The task was to find, by calculation with revTPSS in VASP, the share of Si replaced by Ge at which SiC (single layer) has an electron affinity of 2.68 eV within 0.01 eV. I should mention that the geometries were relaxed with PBE before these calculations were done. Keep in mind that we can run it at 0, 25, 50, 75 and 100 %, and at no other setting.

At 25 %, the first calculation gave 2.51 eV.

That is too low, and from one run alone it isn't clear which way to go, so the second run was at 0 %. It gave 2.41 eV.

A straight line through the last two runs reaches the target at about 68 %. The nearest setting available is 75 %, which gave 2.62 eV.

A linear estimate from the last two runs gives about 96 %. The next run was therefore at 100 %, the nearest available setting, with a result of 2.68 eV.

That meets the target within the tolerance, so there was no need to go further. In all, the search used four runs.